The question is which of 13 films that contain platinum has a maximum atomic spin moment of 2.0 μB, within 0.1 μB. The maximum atomic spin moment is calculated for one candidate at a time with PBEsol in Quantum ESPRESSO. Here are the values of density of states near the Fermi level for the candidates, all from earlier calculations:

```
candidate      crystal structure                     film  DOS within 0.2 eV of the Fermi level (states/eV per atom)
FePt(110)                 P4/mmm                    7.6 Å                                                       1.09
Fe2PdPt(110)                Pmmm                    6.5 Å                                                       0.85
MnPtAs(110)         half-Heusler                    6.3 Å                                                       0.40
CoCuPt(11-20)               P3m1                    4.0 Å                                                       1.26
Ni2AuPt(110)                   –   8 Å, Au at the surface                                                       1.41
Fe3Ni2Pt(100)               Pmma                    5.5 Å                                                       1.00
Fe2CoPt(110)                Pmmm                    6.3 Å                                                       0.81
NiPtRh(0001)                   –  13 Å, Rh at the surface                                                       1.39
AlCo3Pt2(110)                  –  11 Å, Al at the surface                                                       1.34
Ni4PdPt(110)                   –   8 Å, Pd at the surface                                                       1.68
Fe3Pt(111)            Cu3Au type                    6.4 Å                                                       1.27
FeCoPt2(110)                   –   8 Å, Co at the surface                                                       1.10
CoNiPt(010)                 Imm2                    8.9 Å                                                       1.25
```

Among films that contain platinum, earlier results indicate that a higher density of states near the Fermi level usually goes with a smaller maximum atomic spin moment. That trend is used to guide the search.

The first candidate is AlCo3Pt2(110), and its maximum atomic spin moment comes out at 1.8 μB. Being too low, this calls for a candidate with a density of states near the Fermi level that is lower. CoCuPt(11-20), at 1.26 states/eV per atom, gives 2.0 μB. This crystal fits the requirement, so no further candidates need to be checked.